Candidates: 11 crystals that contain caesium. The band gap of each is calculated in turn with PBEsol+D3(BJ) in GPAW 26.7.0 until one reaches 0.556 eV within 0.100 eV. Structures: relaxed in advance with PBE, not with the method used for these values. The table below gives the mean atomic mass of every candidate, which is known beforehand.

```
candidate          structure  mean atomic mass (u)
CsPbBr3     cubic perovskite                   116
Cs2Pb2Cl5F              Amm2                    88
CsSnBr3     cubic perovskite                    98
CsNaAu2               P4/mmm                   137
Cs2SnI6                Fm-3m                   127
Cs2S3                 Cmc2_1                    72
CsRbAu6S4                 Cm                   127
Cs6I4O                  R-3c                   120
CsKAu2                P4/mmm                   141
CsPbF3                  Amm2                    79
Cs2HF                   R-3m                    71
```

Within crystals that contain caesium, earlier results link a higher mean atomic mass to a smaller band gap in most cases. The selection relies on this.

The search starts with Cs2S3, which gives 1.275 eV.

The result is above the target, so the next candidate has a higher mean atomic mass: CsSnBr3, at 98 u. It gives 0.580 eV.

This crystal meets the target of 0.556 eV within tolerance. The search ends after two runs.